Among 11 crystals that contain aluminium, we look for one with a band gap of 2.379 eV, within 0.100 eV, calculating the band gap with PBEsol in ABINIT for one candidate at a time.

We start from the formation energy values of the candidates, which earlier calculations have already provided.

\begin{tabular}{lr}
\hline
candidate & formation energy (eV/atom) \\
\hline
LaAlO3 (P3m1) & -2.817 \\
GaAl3N4 (Pm-3m) & -1.090 \\
Sc2AlGaSe6 (R3) & -1.143 \\
Al3PtRhRu (P4mm) & -0.950 \\
ScAlGa4In2O12 (P1) & -2.188 \\
MgZnAl4O8 (F-43m) & -2.889 \\
Al2Ga2As3N (Amm2) & -0.282 \\
Ti3AlC (Pm-3m) & -0.652 \\
Al2AsP (Pmn2\_1) & -0.499 \\
TiNbAlC (P-3m1) & -0.678 \\
Nb3Al5 (P4/mmm) & -0.321 \\
\hline
\end{tabular}

Earlier results for crystals that contain aluminium show that those with a higher formation energy mostly have a smaller band gap, and we use this to guide the choice among them.

For TiNbAlC, the first candidate, we obtain 0.000 eV.

The value lies below the target, so we move to ScAlGa4In2O12, whose lower formation energy of -2.188 eV/atom should help. It gives 2.376 eV.

That result lies within the tolerance, which makes this crystal the one sought. The search took two runs in total.